**Which of the crystals of space group Cc that contain sulfur has the wanted minimum direct gap**

Which of 9 crystals of space group Cc that contain sulfur has a minimum direct gap of 0.34 eV, within 0.04 eV? We calculate the minimum direct gap for one candidate at a time with PBE in GPAW 26.7.0.

The mean atomic mass of every candidate is known in advance. It is listed below.

```
candidate   mean atomic mass (u)
Al2S3                       30.0
Na2In2GeS6                  49.1
MgAgAsS3                    50.5
BaSeS                       82.8
GeSeS                       61.2
Ge2CSO                      41.1
NaHgAsS3                    65.8
Hg4GeS6                     97.0
BiSbS3                      85.4
```

In crystals of space group Cc that contain sulfur, a higher mean atomic mass tends to come with a smaller minimum direct gap. Earlier results show this, and it steers the next pick.

MgAgAsS3 is tried first. Its minimum direct gap is 2.13 eV. The result exceeds the target, so a higher mean atomic mass is needed. Hg4GeS6 has 97.0 u and gives 0.35 eV. This is the crystal we looked for.